Finding the right pressure for a chosen density in BaTiCuO4 (I4mm)

The goal is a density of 5.823 g/cm³ for BaTiCuO4 (I4mm), give or take 0.020 g/cm³. The question is what pressure gets there. We use MACE-MPA-0 calculations in MACE to find out. Runs were possible at a fixed set of settings only. These were 0, 2, 4, 6 and 8 GPa.

The first run is at 0 GPa. It gives 5.656 g/cm³.

It is known that pressure raises the density. With the value too low, the search turns to 4 GPa. The result there is 5.816 g/cm³. The value is within the tolerance. No further runs are needed.